## Determination of the thickness of a film with (111) faces at which Ni (fcc) attains a prescribed mean nearest-neighbour distance

The task is to find the thickness of a film with (111) faces at which the mean nearest-neighbour distance of Ni (fcc) reaches 2.4698 Å, within 0.0004 Å. This is answered by calculations with PBE in VASP. Runs are possible at 6.1, 8.1, 10.2 and 12.2 Å, and at no intermediate or other setting.

The search begins at 6.1 Å, where the result is 2.4630 Å.

The first run, at the extreme setting, gave a value that was too low, which leaves only one direction open. The run at 8.1 Å comes next and yields 2.4660 Å.

Since the last step went the right way but fell short, the next run is at 12.2 Å. It yields 2.4710 Å.

Since the results at 8.1 Å and 12.2 Å enclose the target, 10.2 Å is chosen next, between the two. The result is 2.4697 Å.

The target is reached at 10.2 Å, where the result is 2.4697 Å. This required four runs.